**Screening films that contain germanium by ionisation energy**

Here 15 films that contain germanium are searched for an ionisation energy of 4.33 eV, within 0.09 eV, with one candidate at a time calculated by PBEsol in VASP 6.6.1. The table below summarises the band gap of the candidates, known from earlier calculations.

\begin{tabular}{lrrr}
\hline
candidate & crystal structure & film & band gap (eV) \\
\hline
Al2SiGeO7(010) & Cm & 3.9 Å & 1.181 \\
GeSn2Te2Se(11-20) & P3m1 & 4.3 Å & 0.759 \\
MgGeN2(010) & Pna2\_1 & 6.6 Å & 2.025 \\
GeSnO4(100) & Cmmm & 12.9 Å & 0.796 \\
Ge15P2N18(0001) & – & 8 Å, P at the surface & 0.999 \\
Ge2TeS(010) & Cm & 9.9 Å & 0.540 \\
ZnGeO3(11-20) & R3c & 5.0 Å & 1.271 \\
Ge2TeSe(11-20) & R3m & 4.1 Å & 0.520 \\
Si2GeSn(11-20) & R3m & 10.2 Å, H-capped & 0.849 \\
ZnGeN2(010) & Pna2\_1 & 16.0 Å & 1.666 \\
Si2Ge2SbN3O2(100) & – & 10 Å, Sb at the surface & 1.088 \\
GePbSeS(100) & Pmn2\_1 & 8.1 Å & 0.850 \\
Sc2Ge2Te3Se2(010) & Cm & 5.7 Å & 1.087 \\
SiGe(10-10) & wurtzite & 13.6 Å, H-capped & 0.626 \\
Ge5Sn(010) & Imm2 & 6.2 Å, H-capped & 0.547 \\
\hline
\end{tabular}

Among films that contain germanium, a larger band gap has mostly gone with a higher ionisation energy in earlier results, and this guides the search.

First comes MgGeN2(010), with an ionisation energy of 5.46 eV.

Since the result is too high, the next candidate has a smaller band gap. This is ZnGeN2(010), at 1.666 eV, and it gives 6.04 eV.

The result for ZnGeN2(010) went the wrong way, which shows that the band gap is not the only thing that counts. The search continues from here. Next, because the value is too high, comes GePbSeS(100), whose band gap of 0.850 eV is smaller. Its result is 4.64 eV.

On a straight line through the two latest results, the target lies near a band gap of 0.669 eV. Among the remaining candidates, SiGe(10-10) (0.626 eV) is closest and yields 4.31 eV.

Since this is within the tolerance of the target value, this crystal is the one that was looked for, found after four runs.